# Reaching a target strain normal to the plane in Al3SbAs2 (P3m1) by varying the biaxial strain in the (0001) plane

This study searches for the biaxial strain in the (0001) plane that brings the strain normal to the plane of Al3SbAs2 (P3m1) to -0.4 %, to within 0.1 %, using SevenNet-0+D3(BJ) calculations in SevenNet. Runs can be performed at -1, -0.5, +0.5 and +1 %, and at no settings in between.

We start at -0.5 %, where the calculation yields 0.4 %.

At this point the result is too high. It is known that a crystal that is stretched in a plane usually gets thinner across it. This points the search toward +0.5 %, where the value is -0.4 %.

Since this falls within the tolerance, the search is finished.